Target: a minimum direct gap of 1.46 eV for SnSe2 (CdI2 type), to within 0.02 eV, by varying the biaxial strain in the (0001) plane. Calculations were done with HSE06@PBE in GPAW. Relaxation of the structures had been done with PBE+D3(BJ) ahead of these runs. We can carry out calculations at -1.5, -1, -0.5 and 0 %, and at no other settings.

Starting at -1 %, we obtain 1.73 eV.

The value lies above the target, so a second point at -0.5 % was calculated to fix the direction. It gives 1.60 eV.

A straight line through the last two runs reaches the target at about +0.04 %. The nearest available setting is 0 %, which gives 1.46 eV.

That meets the tolerance, and the search finishes after three runs.

For reference, the table below gives every run in the order it was made.

| strain (%) | minimum direct gap (eV) |
|---|---|
| -1 | 1.73 |
| -0.5 | 1.60 |
| 0 | 1.46 |